## Screening of single layers for a target in-plane Young's modulus

From 15 single layers, a crystal with an in-plane Young's modulus of 36.98 N/m, within 4.00 N/m, was sought. Each candidate was calculated individually with PET-OMat-S in UPET. The mean nearest-neighbour distance of each candidate, known from earlier calculations, is listed below.

```
candidate  mean nearest-neighbour distance (Å)
Zr2BrN2Cl                                 2.38
HfSeS                                     2.60
YBrO                                      2.56
CuBr                                      2.48
Bi                                        3.05
PbI2                                      3.28
WSeS                                      2.47
SnSb2Te4                                  3.08
CrTe2                                     2.71
MoTe2                                     2.73
WMoSeS3                                   2.43
Bi2Te3                                    3.12
WTe2                                      2.74
Ta3Se2S4                                  2.51
NbSe2                                     2.63
```

Among single layers, earlier results showed that the in-plane Young's modulus was mostly lower where the mean nearest-neighbour distance was larger, and candidates were chosen accordingly.

A first calculation for PbI2 yielded an in-plane Young's modulus of 13.15 N/m. As the last result was too low, the search moved to a smaller mean nearest-neighbour distance and took SnSb2Te4 (3.08 Å), giving 56.94 N/m. From the last two results, a straight line indicated a mean nearest-neighbour distance of about 3.17 Å. Of the crystals not yet calculated, Bi2Te3 (3.12 Å) was closest and gave 41.54 N/m. No further candidate was calculated. Taken together, the results and the search rule indicated mean nearest-neighbour distance between 3.12 Å and 3.28 Å for the wanted crystal, yet no untried candidate had a value there. Of all the results, that of Bi2Te3 came closest, with 41.54 N/m.